At which biaxial strain in the (100) plane does the density of FeSbO2F2 (C2/c) reach 5.13 g/cm³, within 0.01 g/cm³? Runs with PBEsol in Quantum ESPRESSO 7.5 answer this. The available settings are -1, 0, +1 and +2 %. No other setting can be run.

The search begins at 0 %, with a result of 5.22 g/cm³.

It is known that stretching a crystal usually lowers its density. Because the current value is too high, the next run used +1 % and obtained 5.13 g/cm³.

This is within the tolerance. The search is complete after two runs.